Using PBEsol in Quantum ESPRESSO, we look for the pressure at which LiCoO2 (R-3m) has an entropy at 298 K of 11.4 J/(K·mol of atoms), give or take 0.1 J/(K·mol of atoms). We can only run the calculation at 0, 5, 10 and 15 GPa.

The first run, at 0 GPa, gives 13.2 J/(K·mol of atoms).
A first run at the outermost setting gave a value that was too high. The only way to go from there is toward the other end, so we tried 10 GPa next and got 11.9 J/(K·mol of atoms).
A straight line through the last two runs reaches the target at about 13.8 GPa. The nearest available setting is 15 GPa, which gives 11.4 J/(K·mol of atoms).
That is inside the tolerance for a target of 11.4 J/(K·mol of atoms), so we stop after three runs.